Adjusting biaxial strain in the (001) plane to set the mean nearest-neighbour distance of Al2SbAs (P-4m2)

The question is at which biaxial strain in the (001) plane the mean nearest-neighbour distance of Al2SbAs (P-4m2) equals 2.584 Å, to within 0.002 Å. It is answered by PBE calculations carried out in SIESTA. Runs are available only at the following settings: -2, -1, 0, +1 and +2 %.

Run 1, at 0 %: 2.573 Å. The current result is too low. It is known that stretching a crystal usually moves its atoms apart. Accordingly, +1 % is chosen next. Result: 2.583 Å. This meets the target within the tolerance, which concludes the search.